## A search of sheets that contain tellurium by minimum direct gap

The goal is to find which of 11 sheets that contain tellurium has a minimum direct gap of 0.44 eV, within 0.05 eV. The minimum direct gap is calculated with PBE+D3(BJ) in GPAW, one candidate at a time. The next table shows one value per candidate. It is the mean nearest-neighbour distance, taken from earlier calculations.

```
candidate,form,mean nearest-neighbour distance (Å)
InTeI,2 layers,2.77
GaInTe2,"turned 180°, Te over Te",2.69
Sc2Te2Se,single layer,2.77
BiAsTe2Se,single layer,2.91
Al2TeSe,3 layers,2.55
InTe,"turned 180°, Te over In",2.82
Sb4Te5Se,2 layers,2.99
AlGaTe2,3 layers,2.58
Pt4Te2Se3S3,single layer,2.49
BiSbTeSe2,"parallel, Se over Se",2.90
Bi2TeSe2,"turned 180°, Se over Bi",2.94
```

The choice of candidate follows earlier results. For sheets that contain tellurium, the minimum direct gap mostly falls as the mean nearest-neighbour distance rises.

For the first run, I chose BiAsTe2Se. Its calculated minimum direct gap is 0.99 eV. This is too high. The next choice is Sb4Te5Se, which has a larger mean nearest-neighbour distance of 2.99 Å. Its result is 0.35 eV. A linear estimate from the last two results gives a mean nearest-neighbour distance of about 2.98 Å. The closest remaining candidate is Bi2TeSe2, at 2.94 Å. Its result is 0.78 eV. After three runs, no matching crystal was found. The search rule and the earlier results set the expected mean nearest-neighbour distance between 2.94 Å and 2.99 Å. However, no untried candidate has a mean nearest-neighbour distance in this interval. The nearest result belongs to Sb4Te5Se, with a value of 0.35 eV.